### Reaching a set density in Hf3SiO8 (Immm) by adjusting the strain along [010] under uniaxial stress

At which strain along [010] under uniaxial stress does the density of Hf3SiO8 (Immm) come to 8.46 g/cm³, within 0.01 g/cm³? Calculations with PBE in CP2K answer this. Results are available for -1.6, -0.8, 0, +0.8 and +1.6 %, and nowhere in between.

At 0 %, the starting run gives 8.41 g/cm³. The value so far is too low. Since stretching a crystal usually lowers its density, the next run uses -1.6 %, which gives 8.51 g/cm³. The last two runs, joined by a straight line, point to about -0.80 %. The nearest setting available is -0.8 %, and it gives 8.46 g/cm³. That result is close enough to 8.46 g/cm³, and the search stops after three runs.